We screen 10 crystals that contain vanadium for a net spin moment per atom of 0.09 μB, within 0.01 μB, calculating one candidate after another with vdW-DF-cx in SIESTA. The calculations use structures relaxed with PBE. The density of states near the Fermi level of each candidate is known from earlier calculations:

```
candidate   structure  DOS within 0.2 eV of the Fermi level (states/eV per atom)
V6GaSi           Pm-3                                                        1.6
La2VMnO6       P4/mmm                                                        0.4
La2VCrO6       P4/mmm                                                        0.4
VO2          P4_2/mnm                                                        0.5
HfVAsP           Imm2                                                        0.8
La2VFeO6       P4/mmm                                                        0.4
La2VRuO6       P4/mmm                                                        0.5
V3Mn3Ga2N2      P-4m2                                                        0.8
V2O3             R-3c                                                        1.0
BaVS3        P6_3/mmc                                                        0.7
```

The choice is guided by earlier results for crystals that contain vanadium: where the density of states near the Fermi level is higher, the net spin moment per atom is mostly smaller.

First, La2VFeO6 is calculated: 0.44 μB. Too high, so we move to a higher density of states near the Fermi level: V2O3, with 1.0 states/eV per atom, gives 0.00 μB. Too low, so we move to a lower density of states near the Fermi level: HfVAsP, with 0.8 states/eV per atom, gives 0.10 μB. This lies within tolerance, so this crystal is the one sought.